The aim is to identify, among 13 crystals that contain indium, one with a shear modulus of 17.0 GPa within 3.0 GPa, and to this end the candidates are calculated one at a time with PET-OMat-S in UPET.

For each of the candidates, the volume per atom is known from previous calculations, as summarised in the table that follows.

```
candidate	structure	volume per atom (Å³)
In6CoCu2Ag3	P2/m	20.992
In4SbAsP2	C2	29.603
AlGa3In2N6	Cm	12.854
In4BiSb2P	Pmm2	34.663
GaIn3N4	Pm	14.934
LuMgIn3Tl3	P-4m2	26.205
ScGaInN3	C2/c	11.539
AlInB2Sb4	Cm	25.339
In2CuAgSe2S2	P-4	25.178
ThInTe	P4/nmm	30.067
GaInAsP	R3m	25.130
LiInTe2	P-4m2	33.889
Sr3Ca5In2Bi2	Fmm2	36.869
```

Among crystals that contain indium, a larger volume per atom has mostly gone together with a lower shear modulus in earlier results, which provides a guide for the search.

For the first candidate, Sr3Ca5In2Bi2, the result is 12.2 GPa. With the value too low, the next choice is In4BiSb2P, which has a smaller volume per atom of 34.663 Å³ and gives 19.0 GPa. This crystal thus meets the target of 17.0 GPa, which concludes the search.